We ask which of 13 crystals that contain beryllium has a formation energy of -0.95 eV/atom, within 0.08 eV/atom. The formation energy is calculated with r2SCAN in VASP, one candidate at a time.

Earlier calculations give the mean nearest-neighbour distance of each candidate, as listed in the following table.

```json
[
  {"candidate": "MgBeHgS3", "structure": "P3m1", "mean nearest-neighbour distance (Å)": 2.2889},
  {"candidate": "ZnBeCdHgS4", "structure": "Cm", "mean nearest-neighbour distance (Å)": 2.3030},
  {"candidate": "Be3HgO4", "structure": "I-42m", "mean nearest-neighbour distance (Å)": 1.7557},
  {"candidate": "Be4CdAu3", "structure": "R3", "mean nearest-neighbour distance (Å)": 2.4516},
  {"candidate": "Zn2BeSe2S", "structure": "Imm2", "mean nearest-neighbour distance (Å)": 2.3064},
  {"candidate": "Be4Te3Se", "structure": "P-4m2", "mean nearest-neighbour distance (Å)": 2.3852},
  {"candidate": "NaBeAs", "structure": "P6_3/mmc", "mean nearest-neighbour distance (Å)": 2.5077},
  {"candidate": "BeSn2PbAs4", "structure": "I-4", "mean nearest-neighbour distance (Å)": 2.4628},
  {"candidate": "ZnBe2Br6", "structure": "C222", "mean nearest-neighbour distance (Å)": 2.2164},
  {"candidate": "BeCdPb2As4", "structure": "I-42m", "mean nearest-neighbour distance (Å)": 2.4334},
  {"candidate": "ZnBe2Cd2Te5", "structure": "R3m", "mean nearest-neighbour distance (Å)": 2.5690},
  {"candidate": "ZnBeO2", "structure": "I-42d", "mean nearest-neighbour distance (Å)": 1.7391},
  {"candidate": "BaBe2P2", "structure": "I4/mmm", "mean nearest-neighbour distance (Å)": 2.4589}
]
```

Within crystals that contain beryllium, earlier results link a larger mean nearest-neighbour distance to a higher formation energy in most cases, which offers a guide for the search.

The search starts with ZnBeO2, whose formation energy is found to be -2.29 eV/atom.

This is too low, so a crystal with a larger mean nearest-neighbour distance is chosen next: ZnBe2Br6, with a mean nearest-neighbour distance of 2.2164 Å. It gives -1.09 eV/atom.

The last two results, joined by a straight line, point to a mean nearest-neighbour distance of about 2.2721 Å. We take MgBeHgS3, whose mean nearest-neighbour distance of 2.2889 Å is closest, and obtain -0.90 eV/atom.

Since this result falls within the tolerance, this is the crystal that was sought, found after three runs.